The aim is to find the biaxial strain in the (0001) plane at which Al2GaAsP2 (P3m1) has a basal-plane lattice thermal conductivity at 300 K of 39.63 W/(m K) to within 0.60 W/(m K). Each run is a PBEsol calculation in VASP. Runs are restricted to 0, +1, +2 and +3 %, with no intermediate settings possible.

At 0 %, the first calculation yields 43.67 W/(m K).

Too high a value from the first run, made at the outermost setting, leaves one side to search. Running +1 % next yields 41.34 W/(m K).

A straight line through the last two runs reaches the target at about +1.7 %. The nearest available setting is +2 %, which gives 38.10 W/(m K).

Between the neighbouring settings +1 % and +2 %, the result crosses 39.63 W/(m K), but neither setting lands within the tolerance. The nearest result is 38.10 W/(m K), at +2 %. Interpolating linearly between the two gives about +1.5 % for the target.